This search looks for the strain along [111] under uniaxial stress that brings the volume per atom of SiC (zinc blende) to 10.62 Å³, within 0.03 Å³, using PBE in VASP 6.6.1. Possible settings: -3, -1.5, 0, +1.5 and +3 % only.

At 0 % the result is 10.50 Å³. Stretching a crystal usually gives it more volume. With the current value too low, that points to +3 %, which gives 10.76 Å³. A linear estimate from the last two runs points to about +1.4 %. The closest available setting, +1.5 %, gives 10.63 Å³. Close enough to 10.62 Å³, and the search stops here.